Which of 13 crystals that contain yttrium has a band gap of 1.53 eV, within 0.20 eV? To answer this, we calculated the band gap of the candidates one at a time, with LDA in GPAW 26.7.0. The geometries entering these calculations come from an earlier relaxation with PBEsol.

The following table lists the candidates together with their mean atomic mass, known in advance.

```
candidate  structure  mean atomic mass (u)
YScO3           C2/m                  36.4
Y2Si2O7         C2/m                  31.5
LaYO3           Pnma                  55.2
YAlGa2N4       P-42m                  38.9
LaYAl2O6       I-42m                  37.8
YInO3            R3c                  50.3
Y2AlGaAs4         Cm                  71.8
Y2O3            Pbcn                  45.2
YCo4B         P6/mmm                  55.9
YTaCu2Si4       P4mm                  63.7
YCu5          P6/mmm                  67.8
YAl2GaN4       P-42m                  33.6
Lu3YO6            R3                  71.0
```

For crystals that contain yttrium, previous results indicate that the band gap tends to be smaller where the mean atomic mass is higher, and the choice of the next candidate followed this trend.

We began with YCo4B and obtained a band gap of 0.00 eV. That was lower than wanted, so the search continued with YAlGa2N4, which has a lower mean atomic mass at 38.9 u. Its result was 1.55 eV. With this result the sought crystal had been found, and no further candidates were examined.